Among 12 films with (110) faces that contain phosphorus, find one with a minimum direct gap of 1.1 eV to within 0.1 eV. Each candidate needs its own PBEsol calculation in Quantum ESPRESSO 7.5.

We start from known values. Earlier calculations give the mean nearest-neighbour distance listed here for each candidate.

<table>
<tr><th>candidate</th><th>crystal structure</th><th>film</th><th>mean nearest-neighbour distance (Å)</th></tr>
<tr><td>In2SbP(110)</td><td>–</td><td>8 Å, Sb at the surface</td><td>2.57</td></tr>
<tr><td>ScPO4(110)</td><td>I4_1/amd</td><td>9.3 Å</td><td>1.64</td></tr>
<tr><td>AlP(110)</td><td>zinc blende</td><td>3.9 Å</td><td>2.29</td></tr>
<tr><td>BP(110)</td><td>zinc blende</td><td>9.6 Å</td><td>1.92</td></tr>
<tr><td>BaLi4P2(110)</td><td>I4_1/amd</td><td>6.6 Å</td><td>2.55</td></tr>
<tr><td>In2AsP(110)</td><td>–</td><td>8 Å, As at the surface</td><td>2.54</td></tr>
<tr><td>Al2AsP(110)</td><td>–</td><td>8 Å, P at the surface</td><td>2.37</td></tr>
<tr><td>SrCaPBr(110)</td><td>P4/mmm</td><td>9.2 Å</td><td>2.92</td></tr>
<tr><td>Mg2P2O7(110)</td><td>C2/m</td><td>10.0 Å</td><td>1.63</td></tr>
<tr><td>B3P2N(110)</td><td>–</td><td>10 Å, N at the surface</td><td>1.77</td></tr>
<tr><td>YInP2(110)</td><td>–</td><td>8 Å, Y at the surface</td><td>2.61</td></tr>
<tr><td>Al2SbP(110)</td><td>–</td><td>9 Å, P at the surface</td><td>2.45</td></tr>
</table>

Earlier work on films with (110) faces that contain phosphorus helps here. In those crystals, the minimum direct gap mostly falls as the mean nearest-neighbour distance rises. So we pick candidates accordingly.

Start with ScPO4(110). The calculated minimum direct gap is 4.3 eV.

The result is above the target. We move to BaLi4P2(110), with a larger mean nearest-neighbour distance of 2.55 Å. Its result is 1.1 eV.

This is the crystal we were looking for.